## Shear strain between [0001] and [11-20] as a means of setting the mean nearest-neighbour distance of Al2O3 (R-3c)

The question addressed here is what shear strain between [0001] and [11-20] gives Al2O3 (R-3c) a mean nearest-neighbour distance of 1.8443 Å, allowing a deviation of 0.0006 Å. It is answered by calculations with r2SCAN in the unnamed code. Only the following settings can be computed: 0, +1.5, +3 and +4.5 %.

The search begins at 0 %, where the result is 1.8559 Å. With the first run at the outermost setting and its value too high, only settings on the opposite side are left to consider. The next run, at +3 %, gives 1.8487 Å. A linear estimate from the last two results places the target near +4.8 %, so the next run is made at +4.5 %, yielding 1.8447 Å. As this lies within the tolerance around the target value, 1.8443 Å, the search stops here after three runs.